## Which of the crystals that contain bromine has the wanted minimum direct gap?

This section looks for a crystal among 9 crystals that contain bromine whose minimum direct gap is 4.242 eV, give or take 0.100 eV. Candidates are calculated one by one with G0W0@PBE in ABINIT 10.8.3. All calculations start from structures that had already been relaxed with PBEsol.

Each candidate's mean atomic mass is known in advance, as the following table shows.

```
candidate  structure  mean atomic mass (u)
MgBr2         rutile                    61
CsPbI2Br      P4/mmm                   135
CsInBrCl        P4mm                    91
NaInBrCl        P4mm                    63
CsKIBr          P4mm                    95
CsGeI2Br        Pmmm                   108
RbInBrCl        P4mm                    79
K2BrCl        P4/mmm                    48
KInBrCl         P4mm                    67
```

Earlier results for crystals that contain bromine show that those with a higher mean atomic mass mostly have a smaller minimum direct gap, which helps guide the choice here. The search opens with MgBr2, and its minimum direct gap is 5.330 eV. Since the result is above the target, the next candidate should have a higher mean atomic mass. We pick RbInBrCl (79 u), which gives 4.368 eV. From a linear estimate based on the last two results, the target lies at a mean atomic mass of about 81 u. Among those left, CsInBrCl is nearest (91 u) and gives 4.335 eV. The result of 4.335 eV for CsInBrCl is close enough to 4.242 eV, so we stop here after three runs.